The following question is considered: which of 9 aluminium-doped crystals that contain sulfur has a change in volume per atom of -1.29 %, within 0.08 %? The change in volume per atom is obtained with PBE in GPAW, one candidate after another. Values of the distance to the site's neighbours are available from earlier calculations for all candidates and are summarised in the following table.

```
candidate  crystal structure                      defect  mean distance to neighbours (Å)
ZnS                   P6_3mc  Al-doped, cell of 36 atoms                           2.3161
ZnCd3S4                P-43m  Al-doped, cell of 32 atoms                           2.3120
Cd3Se2S                P-3m1  Al-doped, cell of 24 atoms                           2.6804
Zn6SeS5                 P3m1  Al-doped, cell of 36 atoms                           2.3168
MgZn2CdS4                R3m  Al-doped, cell of 32 atoms                           2.3374
ZnCdSeS                 Pmm2  Al-doped, cell of 32 atoms                           2.3893
GaInS3                   R32  Al-doped, cell of 30 atoms                           2.4612
Zn2SeS                P6_3mc  Al-doped, cell of 32 atoms                           2.4076
Cd3SeS2                 P3m1  Al-doped, cell of 36 atoms                           2.4438
```

In earlier results for aluminium-doped crystals that contain sulfur, the change in volume per atom mostly falls as the distance to the site's neighbours rises, a larger distance to the site's neighbours going with a smaller change in volume per atom. This trend guides the selection.

For the first candidate, Al-doped ZnS, the calculation gives 1.58 %.

Since the value exceeds the target, a candidate with a larger distance to the site's neighbours is chosen, namely Al-doped Cd3Se2S (2.6804 Å). The calculation yields -1.28 %.

With this, the crystal that was sought has been found.